# Finding the biaxial strain in the (110) plane that gives AlAgSe2 (I-42d) a set density

The task: find the biaxial strain in the (110) plane that gives AlAgSe2 (I-42d) a density of 4.771 g/cm³, within 0.020 g/cm³. We calculate with PET-MAD-S 1.6 in UPET. Our data set gives results at -3, -1.5, 0, +1.5 and +3 % only.

We begin with 0 %. This gives 4.943 g/cm³. Physics points the way here: stretching a crystal usually lowers its density. With the value too high, we pick +3 %. The result is 4.784 g/cm³. This is close enough. We end the search here.